Here we want to know what biaxial strain in the (0001) plane brings the minimum direct gap of Mo4Se7S (P3m1) to 1.00 eV, within a tolerance of 0.02 eV. Each step is a calculation with rev-vdW-DF2 using VASP. Keep in mind that runs can only be done at the following settings: -2, -1, 0, +1 and +2 %.

As a first run, we take −1 %. This gives 1.06 eV.

This value is above the target, and one point alone does not show the direction to move. A second run at −2 % gives 1.17 eV.

Next, we draw a straight line through the last two points. It meets the target near −0.5 %, so we run at 0 %, the closest setting, and get 0.95 eV.

The search ends without a match. The target of 1.00 eV lies between the results for −1 % and 0 %, which are neighbouring settings, but neither result is within the tolerance. The closer one is 0 %, with 0.95 eV. A straight line between the two results reaches the target at about −0.5 %.